# Locating the share of Si replaced by Ge at which Si (diamond) attains a given transverse speed of sound

At what share of Si replaced by Ge does the transverse speed of sound of Si (diamond) reach 5.4 km/s, within 0.1 km/s? We answer this with PBE calculations in CP2K 2026.2. Runs are limited to 0, 37.5, 50, 87.5 and 100 %, and no intermediate settings are available.

At 100 %, the starting point, the result is 3.0 km/s. A value that is too low at the outermost setting leaves only one direction for the search. The next run therefore used 87.5 %, and the value obtained was 3.2 km/s. This step went the right way without reaching the target. Continuing in the same direction to 50 % gives 3.9 km/s.

Moving further in the same direction, to 37.5 %, is the next step, since the last one was right but insufficient. It gives 4.1 km/s. The last step went the right way but not far enough, so the next run is at 0 %, further on. It gives 5.3 km/s. This agrees with the target of 5.4 km/s within the tolerance, and the search ends after five runs.